At which strain along [0001] under uniaxial stress does the mean nearest-neighbour distance of InGaZnO4 (R3m) reach 1.9794 Å, within 0.0010 Å? Calculations with PBEsol in VASP are used to find out. Calculations are available only at -4.5, -3, -1.5 and 0 %.

The first run, at 0 %, gives 1.9849 Å. The value so far is too high. Since stretching a crystal usually moves its atoms apart, the next setting is −1.5 %. It gives 1.9790 Å. The target was 1.9794 Å. This result is within the tolerance, so no further run is needed. An interpolation between the runs places the exact value of 1.9794 Å near −1.40 %.